Reaching a chosen mean nearest-neighbour distance in AlP (zinc blende) by adjusting the shear strain between [110] and [001]

For AlP (zinc blende), the shear strain between [110] and [001] giving a mean nearest-neighbour distance of 2.364 Å within 0.001 Å is sought through r2SCAN calculations in VASP. The accessible settings are limited to 0, +1.2, +2.4 and +3.6 %.

At +3.6 %, the initial calculation yields 2.353 Å.

With the first run at an extreme setting falling short of the target, the search continues only toward the remaining side. At +2.4 %, the value is 2.359 Å.

Next comes +1.2 %, the setting closest to the linear estimate of about +1.4 %. It gives 2.364 Å.

Agreement with the target of 2.364 Å is within the tolerance, which concludes the search after three runs.